Among 11 crystals of two elements, the one with a density of 5.8 g/cm³, within 0.2 g/cm³, was sought by calculating one candidate after another with RPBE+D3(BJ) in the unnamed plane-wave code. Each candidate's mean atomic mass, available before the search, appears in the table below.

```json
[
  {"candidate": "GaN", "structure": "zinc blende", "mean atomic mass (u)": 41.9},
  {"candidate": "GaAs", "structure": "zinc blende", "mean atomic mass (u)": 72.3},
  {"candidate": "ZrB2", "structure": "P6/mmm", "mean atomic mass (u)": 37.6},
  {"candidate": "GaP", "structure": "zinc blende", "mean atomic mass (u)": 50.3},
  {"candidate": "GaSb", "structure": "zinc blende", "mean atomic mass (u)": 95.7},
  {"candidate": "BN", "structure": "wurtzite", "mean atomic mass (u)": 12.4},
  {"candidate": "CdSe", "structure": "zinc blende", "mean atomic mass (u)": 95.7},
  {"candidate": "HgSe", "structure": "zinc blende", "mean atomic mass (u)": 139.8},
  {"candidate": "FePt", "structure": "P4/mmm", "mean atomic mass (u)": 125.5},
  {"candidate": "BAs", "structure": "zinc blende", "mean atomic mass (u)": 42.9},
  {"candidate": "SiO2", "structure": "I4/mmm", "mean atomic mass (u)": 20.0}
]
```

Since earlier results for crystals of two elements mostly pair a higher mean atomic mass with a higher density, candidates were chosen with this in mind.

The first calculation, for GaSb, gives a density of 6.2 g/cm³. Since the result lies above the target, the next candidate has a lower mean atomic mass. It is GaAs, at 72.3 u, and it gives 5.8 g/cm³. This is the crystal the search was looking for, so no further candidates were examined.